This section seeks, among 15 crystals that contain oxygen, a crystal whose maximum zone-centre phonon frequency without LO shift equals 706.0 cm⁻¹ to within 20.0 cm⁻¹, with each candidate calculated in turn using r2SCAN as implemented in the unnamed plane-wave code. The table below gives the mean nearest-neighbour distance of the candidates, taken from earlier calculations.

| candidate | structure | mean nearest-neighbour distance (Å) |
|---|---|---|
| GeSnO4 | P2_1/c | 1.91 |
| LiAuO | Fddd | 2.00 |
| Ba3P2O8 | R-3m | 1.81 |
| Mg2ZnCdO4 | P4mm | 2.09 |
| InSb2BrO4 | P4/mmm | 2.32 |
| HfGeO4 | P-42_1m | 1.93 |
| K3Ta2NbO9 | P4/mmm | 2.16 |
| Sc3GaO6 | R-3 | 2.02 |
| ScAlO3 | R32 | 1.95 |
| LuAlGa2O6 | R3 | 1.93 |
| LuHO2 | Pmn2_1 | 1.46 |
| Hf3TiO8 | Immm | 2.01 |
| Zn2AlInO5 | P6_3/mmc | 1.95 |
| Sr2TiNbO6 | P4/mmm | 2.13 |
| HgO | R3m | 2.22 |

The choice of candidates is guided by earlier results for crystals that contain oxygen, in which the maximum zone-centre phonon frequency without LO shift is mostly lower where the mean nearest-neighbour distance is larger. The search begins with HfGeO4, whose maximum zone-centre phonon frequency without LO shift comes out as 827.6 cm⁻¹. Since this is too high, a crystal with a larger mean nearest-neighbour distance is taken next: ScAlO3, with a mean nearest-neighbour distance of 1.95 Å, which gives 695.0 cm⁻¹. ScAlO3 meets the target with 695.0 cm⁻¹, and the search ends after two runs.